The question addressed by these PBE calculations in GPAW 26.7.0 with local orbitals is at which biaxial strain in its plane the electron affinity of Al2NCl (single layer) equals 2.64 eV, within a tolerance of 0.01 eV. Runs can be performed at 0, +0.75, +1.5 and +3 %, and at no settings in between.

The search begins at 0 %, with a result of 2.67 eV.

The opening run sat at one end of the available settings, and the value it produced was too high. The remaining candidates all lie on one side, so +1.5 % comes next. Its result is 2.61 eV.

A straight line through the last two runs reaches the target at about +0.75 %. The nearest available setting is +0.75 %, which gives 2.64 eV.

Since this falls within the tolerance, the search is finished.